# Candidates for a given elastic constant C44 among crystals of space group R-3m that contain nitrogen

It is to be found which of 10 crystals of space group R-3m that contain nitrogen reaches an elastic constant C44 of 148 GPa to within 3 GPa. For this, SevenNet-l3i5 calculations in SevenNet 0.13.0 are run on one candidate at a time.

The following table lists the formation energy of the candidates, taken from earlier calculations.

```
candidate  formation energy (eV/atom)
ZrGe5N8                       −0.1346
Y2ScInN4                      −1.2828
VMnN2                         −0.6930
YInN2                         −0.7706
MgGeN2                        −0.3673
Y2Sc3N5                       −1.8155
Zr3Hf2CN4                     −1.6159
ZrHf3N4                       −1.7797
ZrMoN2                        −0.8879
InCu2N                         0.5491
```

In choosing candidates, use is made of earlier results for crystals of space group R-3m that contain nitrogen, in which a lower elastic constant C44 was mostly found where the formation energy was higher. A first calculation was made for ZrGe5N8, giving 109 GPa. To bring the result up, a candidate with a lower formation energy is needed. The next calculation is for ZrMoN2, with a formation energy of −0.8879 eV/atom, and gives 91 GPa. Contrary to the rule of thumb, ZrMoN2 gave a value further from the target, which shows that the formation energy does not decide the matter alone. The search was then continued. Since the result was too low, ZrHf3N4 was chosen next for its lower formation energy of −1.7797 eV/atom. A value of 147 GPa was obtained. This is the crystal that was looked for, and no further candidates are examined. In total, three runs were required.